Finding the pressure that gives TiTaRu2 (P4/mmm) a target Fermi velocity

The question is which pressure gives TiTaRu2 (P4/mmm) a Fermi velocity of 3.187 ×10⁵ m/s, within 0.008 ×10⁵ m/s. Runs at several settings with PBEsol in SIESTA answer it. For reference, the available settings are 0, 2, 4 and 8 GPa, and no others.

At 0 GPa, the first calculation yields 3.120 ×10⁵ m/s.

Since the first run already used the outermost setting and fell short, only one side of the range is left to try. With 4 GPa, the value comes out at 3.191 ×10⁵ m/s.

With this, the target of 3.187 ×10⁵ m/s is reached within the tolerance, and no further runs are needed.

The exact target of 3.187 ×10⁵ m/s would lie at about 3.77 GPa, by interpolation between the runs.